Crystals of two elements: crystal with a given transverse speed of sound

Of 12 crystals of two elements, one with a transverse speed of sound of 3.3 km/s, within 0.1 km/s, is sought. Each candidate is calculated in turn with PBEsol in GPAW 26.7.0.

The table lists the volume per atom of each candidate as obtained in earlier calculations.

```
candidate           volume per atom (Å³)
PtGe2 (Pnnm)                       17.45
GeC (wurtzite)                     12.00
ZnPt (P4/mmm)                      13.97
SrLi3 (Fm-3m)                      29.55
CaPd (CsCl type)                   21.01
GeC3 (P-4m2)                        8.57
PdSi (CsCl type)                   13.86
HfO2 (fluorite)                    10.71
HgPt (P4/mmm)                      17.25
AuSn (NiAs type)                   22.58
NbGe (rock salt)                   17.55
HfAl3 (Cu3Au type)                 16.75
```

Among crystals of two elements, a larger volume per atom has mostly gone with a lower transverse speed of sound in earlier results. The choice of candidate follows this trend.

Run 1, GeC: 5.1 km/s. Above the target, so the choice moves to a larger volume per atom. NbGe (17.55 Å³) gives 2.7 km/s. The linear estimate for the volume per atom is about 16.16 Å³, and of the remaining candidates HfAl3 comes nearest, with 16.75 Å³. It gives 3.3 km/s. This crystal is the one sought, and the search ends.